### Biaxial strain in the (001) plane needed for a chosen density in Co2Ni3Si10 (I4/mmm)

Target: a density of 4.988 g/cm³ for Co2Ni3Si10 (I4/mmm), within 0.005 g/cm³. Setting: biaxial strain in the (001) plane. Method: PBE in CP2K 2026.2. The available settings are limited to -2.25, -1.5, -0.75 and 0 %.

Run one is at 0 % and comes out at 4.885 g/cm³. -1.5 % comes next, because the value is too low and stretching a crystal usually lowers its density. This run gives 4.952 g/cm³. The last two runs, joined by a straight line, suggest about -2.31 %. At -2.25 %, the nearest setting on offer, the result is 4.985 g/cm³. That is within tolerance of the target, so the search stops here after three runs.